Here we search for the share of Sb replaced by P at which the density of AlSb (zinc blende) equals 2.4 g/cm³ to within 0.1 g/cm³, using PET-OMAD-S in UPET 0.3.1. The workflow supports runs at 0, 25, 50, 75 and 100 % and at no other settings.

At 25 %, the first run gives 3.9 g/cm³. Too high so far. Since one run gives no direction, we add a run at 75 % and get 3.0 g/cm³. That moved in the right direction, though not far enough. The next run is at 100 %, further on, and gives 2.4 g/cm³. That falls within the tolerance, which finishes the search after three runs.